The question for Na2TaNbO6 (R3) is at which biaxial strain in the (0001) plane its mean nearest-neighbour distance reaches 2.021 Å, within 0.001 Å. We are answering it with PBE calculations in the unnamed plane-wave code. For now, the set of settings we can run is limited to -1.5, -0.75, 0, +0.75 and +1.5 %.

The first run, at 0 %, gives 2.010 Å.

So far the result is too low. Since stretching a crystal usually moves its atoms apart, we moved to +1.5 % next, and that gave 2.020 Å.

This is close enough to the target of 2.021 Å, and we stop after two runs.